## Films with (100) faces: screening by ionisation energy

The aim is an ionisation energy of 5.168 eV, within 0.080 eV, among 15 films with (100) faces. Each candidate gets its own LDA calculation in SIESTA. For the structures, a prior PBE relaxation was used.

Previous calculations give these band gaps for the candidates.

```
candidate,crystal structure,film,band gap (eV)
SnSiO4(100),P-42_1m,6.8 Å,1.7
Zn5TeSe4(100),I-4m2,4.1 Å,2.2
AlGaO3(100),C2/m,17.7 Å,2.9
Ag2S(100),Cmcm,9.2 Å,1.9
GaAlAs2(100),P-4m2,14.3 Å,0.8
MgCd3HgTe5(100),Imm2,4.7 Å,1.9
YClO(100),P4/nmm,7.8 Å,4.6
Si3Ge2C(100),Imm2,3.6 Å,0.8
ZnCd4Te5(100),Imm2,9.2 Å,1.5
AlInO3(100),C2/m,6.4 Å,2.3
HfWO4(100),P-1,5.0 Å,0.4
Li3PSe2S2(100),P-42_1m,15.4 Å,1.9
HfO2(100),P4_2/nmc,9.0 Å,3.1
Al5AsP4(100),I-4,4.4 Å,0.8
AlIn2N3(100),Cmc2_1,10.3 Å,0.8
```

Previous data on films with (100) faces link a larger band gap to a higher ionisation energy in most cases, and that steers which candidate comes next. For AlInO3(100), the first candidate, the calculated ionisation energy is 7.071 eV. With the value too high, HfWO4(100) comes next for its smaller band gap of 0.4 eV, and it gives 3.591 eV. A linear estimate from the last two results places the target near a band gap of 1.3 eV. The closest remaining candidate is ZnCd4Te5(100) (1.5 eV), which gives 5.435 eV. The result lies above the target, so the search moves to a smaller band gap. GaAlAs2(100), at 0.8 eV, gives 5.185 eV. This is the crystal we were looking for, so the search stops here.